### A target minimum direct gap among crystals of space group Imma

We're looking among 12 crystals of space group Imma for one with a minimum direct gap of 2.3 eV, give or take 0.1 eV. Each candidate is calculated with PBEsol in Quantum ESPRESSO, one after the other. Earlier calculations give us the formation energy for each candidate. They are collected here:

```
candidate  formation energy (eV/atom)
Zr2SiN4                        -1.245
WMoO6                          -2.078
MgAl2O4                        -3.008
CdAl2O4                        -2.335
BaZrGe2O7                      -2.350
HfSnS4                         -0.962
YAlS3                          -1.511
MgGaInO4                       -2.037
PtSnS4                         -0.454
BaZrPb2O7                      -1.911
Hf2SiN4                        -1.335
Si2GeN4                        -0.771
```

We can lean on what is known for crystals of space group Imma. There, those with a higher formation energy have mostly shown a smaller minimum direct gap, and this guides the choice.

We start with Si2GeN4, and its minimum direct gap comes out at 1.8 eV. Too low. We go to a lower formation energy and take HfSnS4, whose formation energy is -0.962 eV/atom. That gives 0.3 eV. Against what the rule of thumb suggests, HfSnS4 takes us further from the target, which shows the formation energy isn't the whole story. Since that's too low, we look for a lower formation energy. For WMoO6 the formation energy is -2.078 eV/atom, and the result is 0.2 eV. The rule of thumb doesn't hold for WMoO6: the result got further from the target, so other things matter besides the formation energy. We're under the target, so the next candidate should have a lower formation energy. MgAl2O4 has -3.008 eV/atom, and it comes out at 4.7 eV. If we draw a straight line through the last two points, the target sits at a formation energy near -2.512 eV/atom. The closest remaining candidate is BaZrGe2O7, at -2.350 eV/atom, which gives 2.2 eV. So this crystal is the match, and the search ends after five runs.